PBEsol calculations in VASP 6.6.1 are used to find the biaxial strain in the (110) plane at which Rb2SnBr6 (Fm-3m) has a minimum direct gap of 1.137 eV, to within 0.006 eV. Only the settings -1.5, 0, +1.5 and +3 % are open for runs.

Run 1 at 0 % yields 1.118 eV.
The value is below the target, and the direction is not yet known. Second run at -1.5 % gives 1.041 eV.
The step went the wrong way, so the next run is at +1.5 %. Result: 1.139 eV.
This meets the target within the tolerance, and no further runs are needed.